### LaAlO3 (R-3c): setting the minimum optical phonon frequency by biaxial strain in the (0001) plane

Using VASP with LDA, we look for the biaxial strain in the (0001) plane at which the minimum optical phonon frequency of LaAlO3 (R-3c) comes to 57 cm⁻¹, to within 3 cm⁻¹. Runs are possible only at 0, +1, +2 and +3 %.

Starting at +3 % yields 84 cm⁻¹.

With the first run at a limit of the range and its value too high, the remaining choices all lie on one side. The run at +2 % yields 73 cm⁻¹.

From the last two results, a straight line suggests roughly +0.5 %. The nearest choice is +1 %, which gives 57 cm⁻¹.

This falls within the tolerance, so the search for 57 cm⁻¹ ends with three runs.